Search among crystals of three elements for a target Young's modulus

This search determines which of 11 crystals of three elements reaches a Young's modulus of 109.22 GPa within 9.00 GPa. The Young's modulus is obtained with PET-OMat-S in UPET, for one candidate per run. The mean nearest-neighbour distance of each candidate, known from earlier calculations, is listed below.

| candidate | mean nearest-neighbour distance (Å) |
|---|---|
| Ni3Ag3Sn2 (P-4m2) | 2.70 |
| Co3Ni2Ir (P-3m1) | 2.50 |
| RuMo3Si4 (P-6m2) | 2.49 |
| ZnFeB8 (C2/m) | 1.78 |
| Cr4AlN3 (P6_3/mmc) | 2.09 |
| CoNi2Ru (C2/m) | 2.52 |
| TiNb4Ru5 (P4/mmm) | 2.73 |
| TiAlCu (P3m1) | 2.68 |
| Ta4WN5 (P-6m2) | 2.22 |
| Co8NiMo (P3m1) | 2.47 |
| Tl2GeTe (I-42d) | 2.81 |

Selection rule, valid for crystals of three elements: a larger mean nearest-neighbour distance mostly indicates a lower Young's modulus, according to earlier results.

Run 1, Ta4WN5: 509.93 GPa. The value is too high. Tl2GeTe, with its larger mean nearest-neighbour distance of 2.81 Å, is calculated next and yields 35.71 GPa. A straight line through the last two results puts the target at a mean nearest-neighbour distance of about 2.72 Å. Of the remaining candidates, TiNb4Ru5 (2.73 Å) comes nearest. It gives 168.70 GPa. Outcome: no match. Expected range of mean nearest-neighbour distance, derived from the results so far and the search rule: 2.73 Å to 2.81 Å. Untried candidates within this range: none. Closest computed value: 168.70 GPa, for TiNb4Ru5. Runs performed: three runs.